This search looks for the pressure that gives Lu2Ge2O5 (P-3m1) a minimum direct gap of 0.885 eV, within 0.010 eV. All runs use PBE in Quantum ESPRESSO. The available settings are 0, 2, 4 and 8 GPa, and no others can be run.

Starting at 0 GPa, we get 1.059 eV.

With the first run at one end of the range and its value too high, the remaining choices all lie on one side. Running 2 GPa gives 0.950 eV.

A linear estimate from the last two runs gives about 3.2 GPa. The nearest setting we can use is 4 GPa, and it gives 0.889 eV.

The target of 0.885 eV is met within the tolerance, and the search ends here.